The question considered here is at which thickness of a film with (010) faces the mean nearest-neighbour distance of Ta2NbCN2 (Amm2) reaches 2.00 Å, to within 0.01 Å. It is answered by calculations with PBE in Quantum ESPRESSO. It should be understood that results can be obtained solely at 4.6, 9.2, 13.8 and 18.5 Å.

At 13.8 Å, the starting point, the result is 2.07 Å. This is too high. Since a single run does not show in which direction to proceed, a second run is made at 18.5 Å. It gives 2.08 Å.

Since the result departed further from the target, the setting is moved the other way, to 9.2 Å, which yields 2.06 Å. The direction was right, the distance too small. A run at 4.6 Å, beyond the last setting, gives 2.01 Å. This result agrees with the target of 2.00 Å within the tolerance, and the search ends after four runs.